This search goes through 8 crystals that contain silicon to find one with a minimum direct gap of 5.0 eV within 0.1 eV. Candidates are calculated one by one using MS2 in VASP. The geometries come from an earlier relaxation with PBEsol.

Each candidate comes with a known mean atomic mass, listed below.

```
candidate,mean atomic mass (u)
SnSiO4 (C2),35.13
TiSiO4 (C2),23.32
Si3N4 (P6_3/m),20.04
SiGe (zinc blende),50.36
HfZn2SiO6 (R3),43.33
HfSiO4 (P2),45.10
Sr2Ca2SiGe (Pmn2_1),59.35
MgAg2SiSe4 (I-4),73.00
```

Within crystals that contain silicon, earlier results link the two properties. Crystals with a higher mean atomic mass mostly have a smaller minimum direct gap, and we pick the next candidate with this in mind.

The search begins with Sr2Ca2SiGe. Its minimum direct gap is 0.6 eV. Too low. We pick Si3N4, whose mean atomic mass is lower at 20.04 u, and obtain 5.0 eV. Its value is close enough to 5.0 eV, which makes it the crystal we wanted. The search took two runs.